Using VASP 6.6.1 with PBE, we looked for the biaxial strain in the (0001) plane at which PbSbAsO6 (P312) attains a birefringence of -0.058, accepting results within 0.003. Runs are available at -1, 0, +1 and +2 % and at no other settings.

Beginning at 0 %, we find -0.039. This is too high, and a single run does not tell us which way to go, so we made a second run at +2 %. It gives -0.080. Following a straight line through the two most recent runs, we expect the target around +0.9 %. At +1 %, the nearest available setting, we obtain -0.059. The result falls within the tolerance, so this setting is the one we keep.